### Which of the crystals that contain zirconium has the wanted formation energy?

Which of 12 crystals that contain zirconium has a formation energy of −2.3486 eV/atom, within 0.1000 eV/atom? I calculate the formation energy with PBE in GPAW 26.7.0, one candidate at a time. From earlier calculations I already know the mean nearest-neighbour distance of each candidate:

| candidate | structure | mean nearest-neighbour distance (Å) |
|---|---|---|
| ZrHfS2O2 | Cmmm | 2.2609 |
| ZrHfTi2O8 | I-4m2 | 1.8635 |
| Zr3HfO8 | P-42m | 2.0710 |
| ZrZnO3 | C2/m | 2.0037 |
| Zr5Hf3Si8 | Pm | 2.6033 |
| Zr2CN | R-3m | 2.3192 |
| Zr2TiO6 | P-3m1 | 2.1268 |
| ZrC | WC type | 2.3892 |
| ZrHfO4 | Pban | 2.0702 |
| Zr3HfS8 | P-42m | 2.5451 |
| ZrC | rock salt | 2.3511 |
| ZrAg3B2 | P6/mmm | 2.4476 |

Earlier results for crystals that contain zirconium show that those with a larger mean nearest-neighbour distance mostly have a higher formation energy. I use this to guide my choice. I start with Zr3HfS8, whose formation energy comes out as −1.3593 eV/atom. To bring the value down, I go to a crystal with a smaller mean nearest-neighbour distance: ZrC (WC type) (2.3892 Å). It gives −0.2162 eV/atom. With ZrC (WC type) the value moved the wrong way, which shows that the mean nearest-neighbour distance is not the only thing that matters. The search goes on. To bring the value down, I go to a crystal with a smaller mean nearest-neighbour distance: ZrZnO3 (2.0037 Å). It gives −2.5770 eV/atom. Fitting a straight line through the two latest results, I estimate a mean nearest-neighbour distance of about 2.0410 Å. No remaining crystal is closer than ZrHfO4, with 2.0702 Å, which gives −3.4143 eV/atom. I expected ZrHfO4 to come closer, but its result moved away from the target. The mean nearest-neighbour distance is clearly not all that counts, so I continue. To bring the value up, I go to a crystal with a larger mean nearest-neighbour distance: ZrHfS2O2 (2.2609 Å). It gives −2.3424 eV/atom. This is the crystal I was looking for, so the search ends here.